The aim is an effective electron mass of 0.10 mₑ (within 0.01 mₑ) among 13 crystals that contain gallium. PBE calculations in VASP 6.6.1 treat one candidate at a time.

The table below lists the minimum direct gap of each candidate, known from earlier calculations.

| candidate | structure | minimum direct gap (eV) |
|---|---|---|
| AlGa2SbP2 | Cm | 0.83 |
| Ga4As3P | I-42m | 0.50 |
| Sc2Ga2InN5 | R-3m | 1.42 |
| AlGaO3 | R3 | 3.74 |
| NbGaC2 | P6_3mc | 0.98 |
| Ga6AsP5 | R3 | 1.15 |
| K2NaGaP2 | Ibam | 1.31 |
| YAl6GaO12 | P1 | 3.93 |
| Ga2B3PN4 | Imm2 | 0.99 |
| YGa2N3 | Immm | 0.78 |
| GaIn5P6 | P31m | 0.59 |
| Al2Ga5InAs8 | Cm | 0.19 |
| Ga6AsP5 | P3m1 | 0.93 |

The choice of candidates relies on a trend from earlier results for crystals that contain gallium: a larger minimum direct gap mostly goes with a larger effective electron mass. Starting with K2NaGaP2 yields 0.17 mₑ. Next is YGa2N3, whose minimum direct gap of 0.78 eV is smaller. Its result is 0.10 mₑ. With this, the crystal sought is found after two runs.